## Screening crystals of space group Pm-3m by Debye temperature

This search runs through 15 crystals of space group Pm-3m, one calculation at a time, until one has a Debye temperature of 434.48 K, within 20.00 K. All calculations use LDA in GPAW. Previous calculations have established the volume per atom of every candidate. These values are collected in the following table.

```
candidate  volume per atom (Å³)
Sc4SbAs3                  20.37
Ca3PN                     19.71
SrB6                      10.11
Sc4Sb3As                  22.58
LaSc3P4                   19.96
Mg3CdO4                   10.22
Sc3InC                    17.63
Ca3AsCl3                  25.08
CsLi3Br4                  29.64
Ca3BiN                    21.98
Y4PS3                     20.19
Ca3AsN                    20.19
Ca3SbN                    21.46
CeB6                       9.55
CaZn3O4                   10.29
```

The choice of candidates is guided by what earlier results show for crystals of space group Pm-3m: a larger volume per atom usually comes with a lower Debye temperature.

1. The first candidate is Ca3BiN, whose Debye temperature comes out at 379.86 K.
2. To bring the value up toward the target, we take Y4PS3, with a smaller volume per atom of 20.19 Å³. Its result is 430.16 K.

That result lies within the tolerance, which makes this crystal the one being sought. The search ends after two runs.